**Searching crystals of space group P4/mmm that contain bismuth for a chosen longitudinal speed of sound**

This search goes through 10 crystals of space group P4/mmm that contain bismuth to find one with a longitudinal speed of sound of 2.1 km/s, within 0.2 km/s. The longitudinal speed of sound is calculated with SevenNet-0 in SevenNet 0.13.0, one candidate at a time. To guide the choice, the table below gives the known mean atomic mass for every candidate.

| candidate | mean atomic mass (u) |
|---|---|
| Sr2TiBiO6 | 53 |
| K2NbBiO6 | 48 |
| PbBi | 208 |
| LiBi | 108 |
| KHf2BiO6 | 70 |
| LaGa2BiO6 | 58 |
| NaBi | 116 |
| LaAl2BiO6 | 50 |
| Sr2ScBiO6 | 53 |
| Ba2ScBiO6 | 62 |

Here a trend helps: among crystals of space group P4/mmm that contain bismuth, a higher mean atomic mass mostly goes with a lower longitudinal speed of sound, according to earlier results. This guides which candidate to try next.

Starting with Sr2TiBiO6, the calculation yields 6.0 km/s.

The value lies above the target. A crystal with a higher mean atomic mass is therefore next: PbBi, whose mean atomic mass is 208 u. It gives 2.2 km/s.

That value is close enough to the target of 2.1 km/s, and this crystal is the one the search was after. It took two runs.